The task is to find the biaxial strain in the (0001) plane for which the strain normal to the plane of V2AlC (P6_3/mmc) equals -0.6 %, allowing 0.1 %. Runs are done with PBEsol in GPAW. We are restricted to -2, -1, +1 and +2 %. Any other setting cannot be run.

Began at -2 % and got 1.3 %. -1 % next, because the value is too high and a crystal that is stretched in a plane usually gets thinner across it. Result: 0.6 %. Drawing a straight line through the last two points puts the target near +0.7 %. The closest setting on offer is +1 %. Result: -0.6 %. Inside the tolerance, so search finished. Total: three runs.

Summary of the runs above, earliest first.

```
strain (%)  normal strain (%)
-2                        1.3
-1                        0.6
1                        -0.6
```